A formation energy of -1.32 eV/atom, within 0.10 eV/atom, is the target. The 11 candidates are crystals that contain lead, and each is calculated individually with PBE in GPAW 26.7.0.

The following table lists the mean atomic mass, which is known for every candidate.

```
candidate	structure	mean atomic mass (u)
Pb2Sb2O7	Fd-3m	70.0
SrCu2PbSe4	Ama2	92.2
Si3Ge5SnPb	Cm	77.3
SiGePb2O8	Pmmm	53.6
HgPb5Te3S3	P3m1	143.0
Y2Zn4CoPb4	Pmm2	120.6
Ta6GaPb	Pm-3	170.3
CdPb2Te2Se	I4mm	143.5
HfTiPb2O6	P4mm	73.7
Hf3Al2Pb3C2	P-4m2	123.5
CaZr2PbO6	I-42m	52.6
```

Among crystals that contain lead, a higher mean atomic mass mostly goes with a higher formation energy, as earlier results show. The search uses this to choose the next candidate.

The first candidate is CdPb2Te2Se. Its formation energy comes out as -0.39 eV/atom. The result is above the target. The next candidate, Y2Zn4CoPb4, has a lower mean atomic mass of 120.6 u and gives -0.15 eV/atom. With Y2Zn4CoPb4, the search moved away from the target despite the rule of thumb. The mean atomic mass is only part of the picture. Since the result is too high, Si3Ge5SnPb is chosen next for its lower mean atomic mass of 77.3 u. It yields 0.12 eV/atom. The result for Si3Ge5SnPb runs against the expected trend. Thus the mean atomic mass is not the only factor. Since the result lies above the target, a crystal with a lower mean atomic mass is taken next: CaZr2PbO6, at 52.6 u, which gives -2.86 eV/atom. A straight line through the last two points indicates a mean atomic mass of about 65.4 u, and Pb2Sb2O7, whose mean atomic mass of 70.0 u is the nearest among the rest, returns -1.26 eV/atom. This crystal is therefore the one that was sought.